Searching crystals that contain lead for a target formation energy

Using MACE-MPA-0 in MACE 0.3.16, we look through 10 crystals that contain lead one by one for a formation energy of -1.63 eV/atom, within 0.09 eV/atom.

The mean nearest-neighbour distance of each candidate is already known from earlier calculations and is listed below.

| candidate | structure | mean nearest-neighbour distance (Å) |
|---|---|---|
| Sn3PbO8 | Cmmm | 2.10 |
| Pb2SeS | C2/m | 3.04 |
| Ta2Pb2O7 | Fd-3m | 2.10 |
| Ge3SnPb2 | I-4m2 | 2.71 |
| Pb5Te4S | R3m | 3.02 |
| SiSnPbO6 | P2 | 1.79 |
| CdPbH4 | P4/mmm | 2.28 |
| GePb4C3 | Amm2 | 2.36 |
| Ca2MgGe2Pb | I-4 | 2.99 |
| BaGe2PbO6 | Fm-3m | 2.14 |

Among crystals that contain lead, a larger mean nearest-neighbour distance has mostly gone with a higher formation energy in earlier results. We use this to choose the next candidate. The search begins with CdPbH4, giving 0.42 eV/atom. This is above the target, so we move to a crystal with a smaller mean nearest-neighbour distance, namely SiSnPbO6 (1.79 Å), which gives -1.62 eV/atom. This crystal is the one sought, which ends the search after two runs.